For CdCl2 (R-3m), the volume per atom should be 25.671 Å³, within 0.040 Å³. Which biaxial strain in the (0001) plane gives this? PBE+D3(BJ) calculations in the unnamed code are used to find out. The choice of setting is limited to -1, 0, +1 and +2 %.

First run: 0 %. Result: 25.151 Å³. The result is too low. Recall that stretching a crystal usually gives it more volume. We therefore try +2 % and get 25.645 Å³. That is close enough. The search took two runs.